WMoO6 (P2_1/m): the strain along [001] under uniaxial stress required for a specified density

The question addressed here was at which strain along [001] under uniaxial stress the density of WMoO6 (P2_1/m) would equal 5.29 g/cm³ to within 0.01 g/cm³. It was answered with PBE calculations in VASP 6.6.1. The grid of settings comprised -3, -1.5, 0, +1.5 and +3 % only.

A first calculation was made at -1.5 % and gave 5.44 g/cm³.

Because stretching a crystal usually lowers its density, and the result up to that point was too high, 0 % was chosen next. It gave 5.39 g/cm³.

The straight line through the previous two runs crossed the target at about +3.0 %. At +3 %, the setting nearest to this, the value was 5.29 g/cm³.

This agreed with the target of 5.29 g/cm³ within the tolerance, and no more runs were needed after three runs.